For WO3 (P4/ncc), the thickness of a film with (100) faces is varied until the minimum direct gap reaches 1.48 eV within 0.09 eV. Each run is a vdW-DF-cx calculation in SIESTA 5.4.2. For the crystal structures, a prior relaxation with r2SCAN was used. At present, the runs are limited to 5.2, 7.9, 10.5 and 13.1 Å.

At 13.1 Å, the starting run gives 1.05 eV. Starting from an end of the range produced a value that was too low, so all remaining candidates lie on one side. Next in line is 10.5 Å, with a result of 1.43 eV. With the target of 1.48 eV met within the tolerance, the search ends.